**Crystals that contain zirconium with a chosen maximum atomic spin moment**

Which of these 8 crystals that contain zirconium has a maximum atomic spin moment of 2.2 μB, within 0.1 μB? The maximum atomic spin moment is calculated with r2SCAN+rVV10 in the unnamed code, one candidate at a time. For each candidate, the mean nearest-neighbour distance is known from earlier calculations:

```
candidate,structure,mean nearest-neighbour distance (Å)
ZrVO4,Pc,1.8904
ZrCoF6,Fm-3m,2.0054
ZrFe6Ge4,R-3m,2.5093
Zr2VWO8,Cmmm,1.9738
ZrNiF6,Fm-3m,1.9836
La2ZrCoO6,Fm-3m,2.1546
ZrVF6,Fm-3m,2.0175
Ba2ZrMnO6,P4/mmm,2.1365
```

Earlier results for crystals that contain zirconium show that those with a larger mean nearest-neighbour distance mostly have a larger maximum atomic spin moment, which helps guide the choice.

Starting with ZrVO4, the calculation gives 0.8 μB. The value falls short, so the search turns to La2ZrCoO6, whose mean nearest-neighbour distance is larger at 2.1546 Å. Its result is 2.6 μB. From a straight line through the last two points, the target corresponds to a mean nearest-neighbour distance of roughly 2.0959 Å. Among the remaining crystals, Ba2ZrMnO6 with 2.1365 Å comes closest. It gives 2.5 μB. To bring the value down, a crystal with a smaller mean nearest-neighbour distance is needed. ZrVF6, with a mean nearest-neighbour distance of 2.0175 Å, gives 2.2 μB. This crystal is within the tolerance, and the search is complete.